### Effective electron mass of TiGe3O8 (C2/m) as a function of biaxial strain in the (010) plane

This search uses PBEsol in VASP to find out at which biaxial strain in the (010) plane the effective electron mass of TiGe3O8 (C2/m) comes to 1.18 mₑ, within 0.01 mₑ. Runs can be done only at -1, 0, +1 and +2 %, and at no other settings.

Run one is at −1 % and comes out at 1.25 mₑ.
Run one used an extreme setting, and its value was too high. That leaves settings on one side only, and +1 % comes next, giving 1.18 mₑ.
This is close enough to 1.18 mₑ, and the search ends.